This memo tracks a search on VWN2 (Pmm2). The strain along [001] under uniaxial stress is varied until the Fermi velocity is 4.030 ×10⁵ m/s within 0.010 ×10⁵ m/s. All runs use LAK in VASP 6.6.1. The calculations cover -2.4, -1.6, -0.8 and 0 %. No other settings are available.

First run, at 0 %: 3.840 ×10⁵ m/s.
Run one was made at an extreme setting and came out too low. That leaves settings on one side only. -0.8 % is next, with a result of 3.905 ×10⁵ m/s.
The last two points, joined by a straight line, hit the target near -2.34 %. Next run: -2.4 %. Result: 4.037 ×10⁵ m/s.
The target was 4.030 ×10⁵ m/s. This result is within the tolerance, so the search stops.

Table of all runs, in the order performed:

| strain (%) | mean Fermi velocity (×10⁵ m/s) |
|---|---|
| 0 | 3.840 |
| -0.8 | 3.905 |
| -2.4 | 4.037 |